Which of 8 crystals of space group Pmc2_1 has a maximum zone-centre phonon frequency without LO shift of 209.64 cm⁻¹, give or take 10.00 cm⁻¹? To answer this, we calculate the maximum zone-centre phonon frequency without LO shift of one candidate after another, using SevenNet-l3i5 in SevenNet. From earlier calculations we know the volume per atom of each candidate, and these values are collected in the table that follows.

| candidate | volume per atom (Å³) |
|---|---|
| ZnCuO2 | 12.088 |
| InAuSnO4 | 13.946 |
| InCuSnO4 | 13.132 |
| NiPt3Si4 | 14.592 |
| NaInSnO4 | 13.138 |
| MnCrAs2 | 14.646 |
| ZnCuSe2 | 22.132 |
| InAgSnO4 | 13.818 |

We can guide the search with a trend seen in earlier results for crystals of space group Pmc2_1: where the volume per atom is larger, the maximum zone-centre phonon frequency without LO shift is mostly lower.

We start with ZnCuO2, whose maximum zone-centre phonon frequency without LO shift comes out as 454.75 cm⁻¹.

Since we are above the target, the next candidate should have a larger volume per atom. We choose MnCrAs2, whose volume per atom is 14.646 Å³, and get 239.82 cm⁻¹.

Because the value is above the target, we look for a larger volume per atom and take ZnCuSe2 (22.132 Å³). Its result is 203.04 cm⁻¹.

With this result the search is over, because this crystal is the one being sought.